You wanted to know at which biaxial strain in the (110) plane Sr2HfRuO6 (P4/mmm) has a mean nearest-neighbour distance of 2.130 Å, to within 0.003 Å. I ran PBE in VASP at several settings to find out. Keep in mind that the calculations can only be done at -3, -1.5, 0, +1.5 and +3 %.

Starting at 0 %, the calculation gave 2.176 Å.

With the current value too high, and given that stretching a crystal usually moves its atoms apart, the sensible next step was -3 %. It produced 2.131 Å.

That was close enough, so the search ended after two runs.